We look among 13 crystals that contain copper for one with an entropy at 298 K of 32.48 J/(K·mol of atoms), within 0.60 J/(K·mol of atoms). The entropy at 298 K is calculated for one candidate at a time, with PBEsol in VASP.

The known mean atomic masses of the candidates are as follows.

| candidate | structure | mean atomic mass (u) |
|---|---|---|
| AlInCu2Te4 | I-4 | 97.4 |
| Sc2CuRu | P4/mmm | 63.6 |
| ScCuAs2 | P4/nmm | 64.6 |
| LaCu2 | P6/mmm | 88.7 |
| CuBO2 | I-42d | 26.6 |
| Cu3PSe4 | P-43m | 67.2 |
| LiCu2P2 | I4/mmm | 39.2 |
| CdCu2SiTe4 | I-42m | 97.2 |
| YIn2Cu3O6 | C2/m | 50.4 |
| LuInCu2 | Heusler | 104.2 |
| BaSrCu4O4 | I-4m2 | 54.3 |
| ScCuSn | half-Heusler | 75.7 |
| Al2CuPt | P-6m2 | 78.1 |

In earlier results for crystals that contain copper, a higher entropy at 298 K mostly comes with a higher mean atomic mass. Candidates are chosen with this in mind.

First, Al2CuPt: the entropy at 298 K is 33.48 J/(K·mol of atoms). Too high, so a crystal with a lower mean atomic mass is tried: ScCuSn, at 75.7 u, which gives 32.32 J/(K·mol of atoms). This is the crystal sought. In total, two runs were made.